This problem asks for the biaxial strain in the (0001) plane that brings the strain normal to the plane of CsVBr3 (P6_3/mmc) to 0.6 %, within 0.1 %. Each run is a PET-OMat-S+D3(BJ) calculation in UPET. Only the settings -3, -1.5, +1.5 and +3 % are available for the runs.

At +1.5 %, the first calculation yields −0.5 %. It is known that a crystal that is stretched in a plane usually gets thinner across it. As the value so far is too low, the next setting lies on the side this indicates, and the run at −3 % gives 1.2 %.

Taking the last two runs and assuming a straight line, the target is expected near −1.4 %. The nearest possible setting is −1.5 %, and it gives 0.6 %. The target is reached at −1.5 %, where the result is 0.6 %. This required three runs.